Using VASP 6.6.1 with PBE, we search for the biaxial strain in the (010) plane that brings the minimum direct gap of GeSnO4 (Pmn2_1) to 0.757 eV within 0.030 eV. Calculations are available only at -3, -2, -1 and 0 %.

At −1 %, the result is 0.821 eV. Since the result is too high and a single run fixes no direction, −3 % is tried next and gives 1.212 eV. The direction was wrong. On the opposite side, at 0 %, the result is 0.672 eV. No available setting reaches the target of 0.757 eV within tolerance. The results for the neighbours −1 % and 0 % lie on either side, with −1 % closest at 0.821 eV. A straight line between them meets the target at about −0.6 %.

The following table collects all runs above, in order of execution.

```
strain (%)  minimum direct gap (eV)
−1                            0.821
−3                            1.212
0                             0.672
```